Among 8 crystals of space group Pnma that contain bromine, the search looks for a formation energy of −2.134 eV/atom, within 0.050 eV/atom. Each candidate receives its own calculation with PBEsol in VASP. Earlier calculations provide the mean nearest-neighbour distance of every candidate. The table shows these values.

\begin{tabular}{lr}
\hline
candidate & mean nearest-neighbour distance (Å) \\
\hline
MgInBr3 & 2.743 \\
InSnBr3 & 2.940 \\
CsSnBr3 & 3.028 \\
CsPbBr3 & 3.087 \\
CsSrBr3 & 3.119 \\
InNiBr3 & 2.626 \\
BiBrO & 2.472 \\
CsBaBr3 & 3.254 \\
\hline
\end{tabular}

In earlier results for crystals of space group Pnma that contain bromine, the formation energy is mostly lower when the mean nearest-neighbour distance is larger. The candidates are chosen with this in mind.

The first candidate is CsPbBr3. Its formation energy is −1.429 eV/atom. Too high. A candidate with a larger mean nearest-neighbour distance follows, namely CsBaBr3 at 3.254 Å, and yields −2.200 eV/atom. The result falls short of the target. The search moves to a smaller mean nearest-neighbour distance and takes CsSrBr3 (3.119 Å), which gives −2.151 eV/atom. The crystal therefore fits the target, which ends the search.